Calculations with r2SCAN in GPAW are used to determine the biaxial strain in the (111) plane at which Li3ClO (Pm-3m) has a minimum direct gap of 5.536 eV, within 0.005 eV. Calculations are available only at 0, +0.75, +1.5 and +2.25 %, so the question can be answered only for these settings.

At 0 %, the initial calculation yields 5.561 eV.

Because the opening run at the extreme end of the range already produced a value above the target, the search could move in one direction only. At +0.75 % the result was 5.534 eV. Since the target of 5.536 eV is met within the tolerance, the search stops here.